The question here is which of 14 crystals that contain nickel has a mean nearest-neighbour distance of 2.318 Å to within 0.030 Å. We calculate the mean nearest-neighbour distance candidate by candidate with r2SCAN, using VASP.

The mean atomic mass is already known for every candidate and is listed below.

| candidate | mean atomic mass (u) |
|---|---|
| Ni4WMo3O16 (C2) | 40.10 |
| AlNiCu2Ag (Pm) | 64.13 |
| Fe2Ni (CdI2 type) | 56.79 |
| Ni4CuSn5 (P4/m) | 89.19 |
| Zr3Ta3NiGe2 (P-62m) | 113.39 |
| NiPt (P4/mmm) | 126.89 |
| Ti4Ni4PtSi2Ge (Pm) | 62.51 |
| TiNiO3 (R3c) | 30.91 |
| Al2NiRu (P4/mmm) | 53.43 |
| MgNi4S6 (R-3) | 41.04 |
| NbNi3 (I4/mmm) | 67.25 |
| NiPdSiGe (Pmc2_1) | 66.46 |
| NiSi (P6_3/mmc) | 43.39 |
| NiPt3Si3Ge (Pm) | 100.10 |

For crystals that contain nickel, earlier results indicate that the mean nearest-neighbour distance is mostly larger where the mean atomic mass is higher. We rely on this when choosing candidates.

The search starts with Zr3Ta3NiGe2, which gives 2.684 Å. To bring the result down, we pick a crystal with a lower mean atomic mass, namely NbNi3 (67.25 u), and obtain 2.549 Å. Since the value is too high, the next candidate should have a lower mean atomic mass. We chose MgNi4S6, with 41.04 u, and found 2.317 Å. This is within the tolerance of the target value, so this crystal is the one we were looking for, found after three runs.